Using r2SCAN in VASP, we look for the strain along [11-20] under uniaxial stress at which the volume per atom of Sr2Au2AsP (P-6m2) equals 24.27 Å³ to within 0.02 Å³. Only the settings -1.2, 0, +1.2 and +2.4 % can be computed, and the search is restricted to these values.

A first run at +1.2 % yields 24.14 Å³.

The result so far is too low, and stretching a crystal usually gives it more volume. On that basis the search continues with +2.4 %, which returns 24.28 Å³.

This meets the target of 24.27 Å³ within the tolerance, so no further runs are needed.